We calculate the minimum direct gap of 8 crystals with the rock-salt structure with N12 in VASP, one candidate at a time, until one comes within 0.20 eV of 3.47 eV.

Earlier calculations give the mean nearest-neighbour distance of all candidates, collected in the following table.

```
candidate  mean nearest-neighbour distance (Å)
AlN                                       2.00
CaO                                       2.38
PbTe                                      3.24
SrO                                       2.56
GaN                                       2.10
PbSe                                      3.07
BaO                                       2.75
BeO                                       1.80
```

Previous results for crystals with the rock-salt structure show minimum direct gap mostly decreasing as mean nearest-neighbour distance increases, so the candidates are chosen with that in mind.

For BaO, the first candidate, we get 2.15 eV. Since we fell short, the next choice is SrO, with a smaller mean nearest-neighbour distance of 2.56 Å. Its result is 3.47 eV. That matches 3.47 eV within the tolerance, so this crystal is the one, found after two runs.